We have 11 crystals that contain silicon. We want one with an effective electron mass of 0.08 mₑ, give or take 0.02 mₑ. Each candidate is calculated in turn with PBEsol in SIESTA 5.4.2. Structure relaxation was done separately, with HSE06.

The following table lists the band gap of the candidates. All values come from earlier calculations.

| candidate | structure | band gap (eV) |
|---|---|---|
| MgAg2SiTe4 | I-4 | 1.0 |
| Nb4Co4SiGe3 | P-43m | 1.0 |
| Nb4Co4Si3Ge | P-43m | 0.8 |
| Si3Ge3N8 | C2 | 3.1 |
| CdAg2SiTe4 | I-42m | 0.3 |
| Hf3Si3N8 | C2 | 1.7 |
| Si2N2O | Cmc2_1 | 5.1 |
| Si3Sn3N8 | C2 | 1.4 |
| SrSiO3 | cubic perovskite | 2.9 |
| ZnSiN2 | Pna2_1 | 3.6 |
| ZnAg2SiTe4 | I-4 | 0.7 |

Earlier results for crystals that contain silicon show a trend. Those with a larger band gap mostly have a larger effective electron mass. We use this to guide the choice.

1. The search begins with Si3Ge3N8, which gives 0.46 mₑ.
2. Too high. The next choice is CdAg2SiTe4, whose band gap is smaller, at 0.3 eV. Its result is 0.05 mₑ.
3. The linear estimate from the last two results is a band gap of about 0.5 eV. Among the remaining candidates, ZnAg2SiTe4 is nearest, with 0.7 eV. The result is 0.08 mₑ.

This crystal is the one sought. The search took three runs.